Among 9 crystals of three elements, we seek one with an effective electron mass of 0.58 mₑ ± 0.01 mₑ, computing candidates in turn with PBEsol using CP2K 2026.2. Structures were relaxed beforehand with PBE+D3(BJ). Earlier calculations give the band gap of each candidate:

```
candidate         band gap (eV)
Sn5Se2S8 (P-3m1)          0.712
WSeS (P-3m1)              0.678
PtSnS4 (C2/m)             0.700
MgHfO3 (P4mm)             2.047
MgSnO3 (P4mm)             1.255
TaBiC2 (R3m)              0.700
NbGaO4 (P2/m)             2.354
HfSnS4 (P-3m1)            0.812
ZrHfS4 (P-3m1)            0.642
```

Earlier results for crystals of three elements show that a larger band gap mostly goes with a smaller effective electron mass, which guides the choice.

The calculation begins with HfSnS4 and yields 0.42 mₑ.

Since the value lies below the target, we turn to ZrHfS4, whose band gap is smaller at 0.642 eV. It gives 0.58 mₑ.

This crystal fulfils the requirement, and the search is complete after two runs.